What biaxial strain in the (0001) plane brings the minimum direct gap of Mg6Cd2Se3S5 (P3m1) to a target value

Using PBE0@PBE in GPAW 26.7.0, I searched for the biaxial strain in the (0001) plane at which Mg6Cd2Se3S5 (P3m1) has a minimum direct gap of 2.95 eV, within 0.01 eV. For the structures themselves, a prior relaxation with PBEsol was used. Keep in mind that calculations could only be done for -1.5, 0, +1.5 and +3 %.

I began at +3 % and got 3.06 eV. With the first run at the end of the range already too high, the search could only move one way. Running +1.5 % gave 3.05 eV. Still short of the target after a step the right way, so the run goes on to 0 %. It gives 3.02 eV. That moved the right way but not far enough, so the next run is at -1.5 %, further on. It gives 2.96 eV. That matches 2.95 eV within tolerance, so the search is done.